**Finding the share of Ag replaced by Li that gives MgAg2C2O6 (R-3) a wanted lattice parameter b**

We want to find the share of Ag replaced by Li at which the lattice parameter b of MgAg2C2O6 (R-3) reaches 4.948 Å, within 0.010 Å. To answer this, we run calculations with PBEsol in VASP. The calculations are possible at 0, 25, 50, 75 and 100 % and at no other setting.

We begin with a run at 100 %, which gives 4.697 Å.

I start at one end of the range, and the result falls short. This leaves settings on one side only. With 75 %, the value becomes 4.804 Å.

From a linear estimate based on the last two runs, we expect the target near 41 %. We run at 50 %, the closest available setting, and obtain 4.882 Å.

Drawing a straight line through the last two results, we place the target at about 29 %. At 25 %, the nearest setting we can use, the result is 4.910 Å.

We are moving the right way but have not yet reached the target, so we continue to 0 % and obtain 4.952 Å.

This lies within the tolerance of the target, so the search ends after five runs.

Interpolation between the runs places the exact value of 4.948 Å at about 2.4 %.